Among 11 crystals that contain tellurium, we want one whose band gap comes to 1.25 eV, within 0.05 eV. The calculations use LDA in GPAW, one candidate at a time. The crystal structures themselves come from an earlier relaxation with PBE, a separate method.

Before we start, the table shows the known mean atomic mass of every candidate.

| candidate | mean atomic mass (u) |
|---|---|
| Ga2NiTe4 (P-42m) | 101 |
| CdPbTe2 (Pmn2_1) | 144 |
| Zn3Hg3Te2Se3S (P31m) | 110 |
| Cu3TeS3Cl (R3m) | 56 |
| Ga2Ag2TeS3 (C2) | 72 |
| Y2Te2O (P-6m2) | 90 |
| CrTe (NiAs type) | 90 |
| TlAgTeS (P1) | 118 |
| ZnBe3TeSe2S (Cm) | 51 |
| RuTeSe (Pmn2_1) | 103 |
| LiMn2Te4 (spinel) | 90 |

Here is a helpful pattern from earlier results: among crystals that contain tellurium, the band gap mostly falls as the mean atomic mass rises. So we let the mean atomic mass guide our choice. For Ga2NiTe4, the first one we try, the band gap is 0.00 eV. That is too low, so next we try a crystal with a lower mean atomic mass: ZnBe3TeSe2S, whose mean atomic mass is 51 u. It gives 1.71 eV. Since the result is too high, the next candidate should have a higher mean atomic mass. We take Y2Te2O (90 u) and get 0.49 eV. Following a straight line through the two latest results, we want a mean atomic mass near 66 u. Ga2Ag2TeS3, with 72 u, is the closest one left. It gives 0.50 eV. Too low. So we look for a lower mean atomic mass and choose Cu3TeS3Cl, at 56 u. Its result is 0.51 eV. This search ends without finding the crystal we wanted. According to the results so far and the rule we used to choose candidates, its mean atomic mass should lie between 51 u and 56 u. None of the untried candidates has a mean atomic mass in that range. Over all five runs, the closest result was the one for ZnBe3TeSe2S, at 1.71 eV.